The goal is to find, among 8 crystals that contain barium, a crystal with a maximum atomic spin moment of 0.5 μB. A deviation of 0.1 μB is accepted. The maximum atomic spin moment of each candidate is computed separately with LDA in VASP 6.6.1. Before these calculations, all structures had been relaxed with r2SCAN. The table below gives the density of states near the Fermi level of each candidate, taken from earlier calculations.

<table>
<tr><th>candidate</th><th>structure</th><th>DOS within 0.2 eV of the Fermi level (states/eV per atom)</th></tr>
<tr><td>Ba2Fe2Se2Br2O</td><td>I4/mmm</td><td>0.7</td></tr>
<tr><td>BaYFe2O5</td><td>P4/mmm</td><td>0.5</td></tr>
<tr><td>Ba2Fe2Se2OF2</td><td>I4/mmm</td><td>0.5</td></tr>
<tr><td>Ba2NbRuO6</td><td>P4/mmm</td><td>0.4</td></tr>
<tr><td>Ba2Fe2Se2Cl2O</td><td>I4/mmm</td><td>0.6</td></tr>
<tr><td>Ba2Fe2H2Se2O</td><td>I4/mmm</td><td>0.5</td></tr>
<tr><td>Ba2NbRuO6</td><td>Fm-3m</td><td>0.4</td></tr>
<tr><td>BaNi3O4</td><td>Cmmm</td><td>0.8</td></tr>
</table>

For crystals that contain barium, earlier results link the density of states near the Fermi level and the maximum atomic spin moment. Where the density of states near the Fermi level is higher, the maximum atomic spin moment is mostly larger. This guides the selection. The first candidate is Ba2Fe2Se2OF2. Its maximum atomic spin moment comes out as 3.3 μB. The value is above the target. The next candidate needs a lower density of states near the Fermi level. Ba2NbRuO6 (P4/mmm) has 0.4 states/eV per atom and gives 0.5 μB. This matches the target of 0.5 μB within the tolerance. It is the crystal that was sought.